This section identifies which of 11 crystals that contain arsenic has an effective electron mass of 0.21 mₑ, within 0.02 mₑ. The effective electron mass is calculated for one candidate at a time with PBEsol in Quantum ESPRESSO. A relaxation with PBE preceded these calculations and supplied the crystal structures.

Each candidate's minimum direct gap has been determined in earlier calculations. The values are as follows.

```
candidate   structure  minimum direct gap (eV)
Al4SbAs3          R3m                      0.5
K2CuAs           Cmcm                      1.1
Li2TaAsO6          R3                      3.0
Hg2As3I          C2/c                      0.7
Ga3As2P          P3m1                      0.5
CaMgAsI          Pmm2                      1.3
Al5As3P2          R3m                      1.9
CaZnAsI          Pmm2                      1.6
AsH4F          P6_3mc                      5.0
Al4AsP3           R3m                      2.1
CsBa2AsCl2      P-6m2                      1.0
```

For crystals that contain arsenic, previous results show a larger effective electron mass in most cases where the minimum direct gap is larger. This relation directs the search.

The first candidate is Al4AsP3, with an effective electron mass of 0.32 mₑ. The value lies above the target. The search therefore moves to CaZnAsI, with a smaller minimum direct gap of 1.6 eV, and obtains 0.22 mₑ. The result matches the target of 0.21 mₑ within the tolerance, so this is the crystal that was looked for.